### A wanted minimum direct gap within a set of crystals that contain nitrogen

Here we search 14 crystals that contain nitrogen for a minimum direct gap of 4.20 eV within 0.20 eV. We run rSCAN calculations in GPAW, one candidate after the other. The crystal structures were relaxed beforehand with a different method, PBE.

To guide the search we use the mean atomic mass, already known for each candidate and listed below.

```
candidate	mean atomic mass (u)
AlBN2 (P3m1)	16
ScGaN2 (P3m1)	36
ZnSiN2 (R-3m)	30
Ga3AlN4 (P3m1)	37
ZnIn4SiN6 (Cm)	53
ScGaIn2N4 (P3m1)	50
Al2GaN3 (P3m1)	28
Si2N2O (Cmc2_1)	20
GaN (wurtzite)	42
Al2GaBN4 (Pm)	24
InBN2 (P3m1)	38
Si5GeN8 (Cc)	23
YAl3N4 (Pm)	28
ZnSiN2 (R3m)	30
```

Earlier results for crystals that contain nitrogen show that those with a higher mean atomic mass mostly have a smaller minimum direct gap. We use this to guide the choice. Our first calculation is for Si2N2O, with a result of 5.45 eV. That is too high, so we turn to a crystal with a higher mean atomic mass: YAl3N4, with 28 u. It gives 3.49 eV. The linear estimate gives a mean atomic mass of about 25 u. The nearest candidate left is Al2GaBN4, whose mean atomic mass is 24 u, and its result is 4.14 eV. This result agrees with 4.20 eV within the tolerance, and the search ends with this crystal after three runs.